Selecting a crystal from crystals of space group I-4m2 by its formation energy

The task is to find, among 11 crystals of space group I-4m2, a crystal with a formation energy of -0.6050 eV/atom to within 0.1000 eV/atom. Each candidate is calculated in turn with HSE06 in the unnamed plane-wave code.

The candidates and their mean nearest-neighbour distances, known from earlier calculations, are listed below.

```
candidate    mean nearest-neighbour distance (Å)
AlGaPN                                     2.292
Ga2CuPS2                                   2.326
Hf2SiGeO8                                  1.754
MgZn2Hg2Te5                                2.738
Al2CuAsS2                                  2.330
Hf4CN2                                     2.237
LuScNb2O8                                  1.887
LuScTa2O8                                  1.893
LuScV2O8                                   1.778
Ti4CN2                                     2.059
Al2CuAsSe2                                 2.433
```

For crystals of space group I-4m2, earlier results indicate that the formation energy is mostly higher where the mean nearest-neighbour distance is larger, and the search made use of this.

The first candidate is Al2CuAsS2, whose formation energy comes out as -0.8275 eV/atom. To raise the result, we choose a crystal with a larger mean nearest-neighbour distance, Al2CuAsSe2 at 2.433 Å, which gives -0.7366 eV/atom. The result is below the target, so MgZn2Hg2Te5, with a larger mean nearest-neighbour distance of 2.738 Å, is calculated next and gives -0.5523 eV/atom. That places it within the tolerance, and the search concludes after three runs.